Here the question is which of 9 crystals that contain aluminium reaches a volume per atom of 17.4 Å³ within 0.6 Å³, answered by calculating one candidate at a time with r2SCAN in VASP.

Below, the candidates are listed together with their mean atomic mass, which is known beforehand.

| candidate | structure | mean atomic mass (u) |
|---|---|---|
| Al2SbAs | P-4m2 | 62.7 |
| Lu2YAlO6 | R-3 | 56.2 |
| Al2O3 | R3m | 20.4 |
| Al3GaIn2Sb2As4 | C2 | 77.0 |
| AlGa2InSb4 | P222_1 | 96.0 |
| AlGaInBP4 | Pm | 43.3 |
| V2AlB2 | Cmmm | 30.1 |
| AlIn3 | Cu3Au type | 92.9 |
| Al2Ni | I4/mmm | 37.6 |

Among crystals that contain aluminium, a higher mean atomic mass has mostly gone with a larger volume per atom in earlier results, and the choice of candidates follows this trend.

The search opens with Al2SbAs, whose volume per atom comes out at 26.1 Å³.

As the value is above the target, V2AlB2 is chosen next for its lower mean atomic mass of 30.1 u, and it gives 10.2 Å³.

The linear estimate based on the last two results is a mean atomic mass of about 44.9 u. Of the candidates not yet calculated, AlGaInBP4 (43.3 u) lies nearest and yields 19.1 Å³.

Next, Al2Ni is chosen, since its mean atomic mass of 37.6 u lies nearest to 40.8 u, where a straight line through the last two results meets the target. It gives 13.0 Å³.

No crystal meeting the criterion was found. Taken together, the computed results and the search rule place the required mean atomic mass between 37.6 u and 43.3 u, and none of the candidates not yet computed lies in this window. The nearest value obtained was 19.1 Å³, for AlGaInBP4.